This section searches for the pressure that brings the density of Ba2Zr3PbO9 (P4/mmm) to 7.216 g/cm³, to within 0.020 g/cm³, using PBEsol calculations in VASP. Only the settings 0, 2.5, 5, 7.5 and 10 GPa are available for runs.

A first run is made at 0 GPa. It gives 6.842 g/cm³. It is known that pressure raises the density. As the value obtained so far is too low, the search moves to 2.5 GPa, and the result there is 6.943 g/cm³. The last two results, joined by a straight line, reach the target at about 9.3 GPa. A run at 10 GPa, the nearest setting, gives 7.221 g/cm³. The target, 7.216 g/cm³, is reached within the tolerance, so the search ends.